### Finding the biaxial strain in the (001) plane that gives Fe (fcc) a desired mean nearest-neighbour distance

The question here is at which biaxial strain in the (001) plane the mean nearest-neighbour distance of Fe (fcc) reaches 2.388 Å, within 0.001 Å. Calculations with PET-OMAD-S in UPET are used to answer it. Calculations are available only at the following settings: -0.8, 0, +0.8 and +1.6 %.

At 0 %, the first run gives 2.407 Å.

With the result too high, we can rely on a simple physical fact: stretching a crystal usually moves its atoms apart. The setting that this suggests next is -0.8 %, and it gives 2.388 Å.

Since this agrees with 2.388 Å within the tolerance, the search is complete after two runs.